A crystal with a chosen elastic constant C11 among crystals that contain barium

You wanted to know which of the 9 crystals that contain barium has an elastic constant C11 of 278.94 GPa, within 10.00 GPa. Since the elastic constant C11 has to be calculated for one candidate at a time, I ran them one after another with PBEsol in the unnamed code.

From earlier calculations, the mean nearest-neighbour distance of each candidate is already known, as the table below shows.

```
candidate   structure  mean nearest-neighbour distance (Å)
BaGaBO3F2       P-62c                                1.767
Ba5Br8Cl2        P4/n                                3.178
Ba2ScTaO6      P4/mmm                                2.160
Ba2YNbO6       P4/mmm                                2.207
BaNbSb2        I4/mmm                                3.023
Ba3ZrTi2O9      P-3m1                                2.154
BaAlSi          P-6m2                                2.830
BaNaTi2O6      P4/mmm                                2.120
BaBi            P-6m2                                3.373
```

Among crystals that contain barium, a larger mean nearest-neighbour distance has mostly gone with a lower elastic constant C11 in earlier results, which helped decide which candidate to try.

1. To begin with I took BaAlSi, which gave 120.20 GPa.
2. To bring the value up, the next candidate needed a smaller mean nearest-neighbour distance, so I took BaNaTi2O6 (2.120 Å), which gave 299.91 GPa.
3. From a straight line through the last two results I estimated a mean nearest-neighbour distance of about 2.203 Å, and Ba2YNbO6, at 2.207 Å, was the closest one still untried. Its result was 283.58 GPa.

That matches 278.94 GPa, so this crystal is the one the search was after.